The task is to find the biaxial strain in the (0001) plane at which YScGaN3 (P3m1) has a density of 6.02 g/cm³, to within 0.02 g/cm³. The answer is sought through PBEsol calculations in CP2K. The available runs are limited to the settings -3.6, -2.4, -1.2 and 0 %.

The initial run is made at 0 % and gives 5.81 g/cm³. The last value was too low, and stretching a crystal usually lowers its density. Accordingly, −2.4 % is tried next and yields 6.03 g/cm³. The result meets the target within the tolerance, and the search stops here, after two runs. An interpolation between the runs places the exact value of 6.02 g/cm³ at about −2.29 %.